Task: search 11 films that contain gallium for an ionisation energy of 4.49 eV within 0.03 eV, running PBEsol in VASP 6.6.1 for one candidate at a time.

Start from band gap, known for each candidate from earlier calculations.

```
candidate	crystal structure	film	band gap (eV)
Ga3SbP2(11-20)	P3m1	4.0 Å	1.54
AlGa2SbAs2(010)	Imm2	10.3 Å	0.46
AlGaAsN(11-20)	R3m	5.3 Å	0.51
Al3Ga2Sb5(100)	C2	14.5 Å	0.37
GaInAsN(11-20)	P3m1	3.8 Å	1.77
GaCuSe2(110)	I-42d	17.7 Å	0.70
Al2Ga3As5(010)	Cm	4.0 Å	1.63
GaBSbN(11-20)	P3m1	3.4 Å	1.43
AlGaPN(11-20)	P3m1	8.6 Å	1.07
Ga4SbAsN2(11-20)	–	7 Å, Sb at the surface	0.54
Ga3Sb2P(010)	Imm2	18.7 Å	0.23
```

Guide: in earlier results for films that contain gallium, the ionisation energy is mostly higher where the band gap is larger.

1. Calculating Ga4SbAsN2(11-20) first yields an ionisation energy of 4.73 eV.
2. Since the value is too high, Ga3Sb2P(010) follows, its band gap being smaller at 0.23 eV. It yields 4.51 eV.

The search ends here: this crystal is the one sought, after two runs.